The question is at which pressure the density of Cu3N (Pm-3m) reaches 6.36 g/cm³, within 0.02 g/cm³. Calculations with PBEsol in the unnamed code answer it. Only the settings -2, -1, 0, 0.9, 2.1, 4.5, 9, 15, 22.5 and 30 GPa are available for runs.

The search starts at 0.9 GPa. The result is 6.41 g/cm³. The last result was too high. It follows from physics that pressure raises the density. The search accordingly proceeds to -2 GPa. The run gives 6.27 g/cm³. By a straight line through the last two points, the target lies near -0.14 GPa. 0 GPa is the nearest setting available. It yields 6.37 g/cm³. The target of 6.36 g/cm³ is met within the tolerance. The search stops here.